I searched 10 crystals of space group P3m1 for a bulk modulus of 38.1 GPa, allowing 2.0 GPa either way, calculating one candidate at a time with PET-MAD-S 1.6 in UPET 0.3.1. The table below lists the volume per atom of each candidate, taken from earlier calculations.

| candidate | volume per atom (Å³) |
|---|---|
| GaIn2SbAs2 | 28.627 |
| Zn2TeS | 23.960 |
| GaAlSb2 | 29.230 |
| YScGaN3 | 11.713 |
| ZnCdTe2 | 31.765 |
| HgCdTe2 | 35.412 |
| AlIn2Bi3 | 36.219 |
| KTiTlF6 | 15.251 |
| CuAuSnBi | 22.082 |
| Zn8Se3S5 | 20.748 |

In my earlier results for crystals of space group P3m1, those with a larger volume per atom mostly have a lower bulk modulus. I used this to guide the choice, but only within crystals of space group P3m1. First I calculated YScGaN3 and got 187.2 GPa. Since the result was too high, the next candidate needed a larger volume per atom. I chose AlIn2Bi3, with 36.219 Å³, and got 38.3 GPa. Since this result is within the tolerance, I stopped here. This is the crystal the search was for.